At what pressure does the minimum direct gap of ZrPtS4 (P2/c) reach 0.80 eV, to within 0.02 eV? We answer this with calculations using optB88-vdW in CP2K. Each crystal structure was first relaxed with PBE+D3(BJ), and the calculations were then performed on the relaxed structures. The set of available settings is limited to 0, 1, 2 and 4 GPa.

We start at 0 GPa, which gives 0.94 eV.

At the extreme setting the value is too high. With no setting further out to try, the search has to continue on the opposite side, and 1 GPa is the next candidate. Its result is 0.80 eV. The target of 0.80 eV is met within the tolerance, and the search ends here.